The target is a density of 8.77 g/cm³, with a tolerance of 0.30 g/cm³, among 10 crystals that contain titanium. Each candidate is calculated in turn with PET-MAD-S 1.6 in UPET.

The mean atomic mass is already known for every candidate and is listed below.

| candidate | mean atomic mass (u) |
|---|---|
| HfTi (Cm) | 113.18 |
| ZrTiW2N2 (Amm2) | 89.13 |
| Ti2Ta3C5 (C2/m) | 69.86 |
| ZrHf2TiN4 (Cm) | 69.01 |
| TiAlN2 (P-4m2) | 25.72 |
| Ti4AlInN2 (P-6m2) | 45.16 |
| CsTi2PC (P4mm) | 54.33 |
| TiCu4Ag (F-43m) | 68.32 |
| TiOs2 (P6_3/mmc) | 142.78 |
| TiTa (CsCl type) | 114.41 |

The choice of candidates follows a pattern seen in earlier results for crystals that contain titanium: a higher mean atomic mass mostly comes with a higher density.

First in line is ZrTiW2N2, with a density of 11.34 g/cm³.

With the result too high, TiCu4Ag follows, having a lower mean atomic mass of 68.32 u. It gives 8.67 g/cm³.

Here the search is complete. This is the crystal that matches 8.77 g/cm³.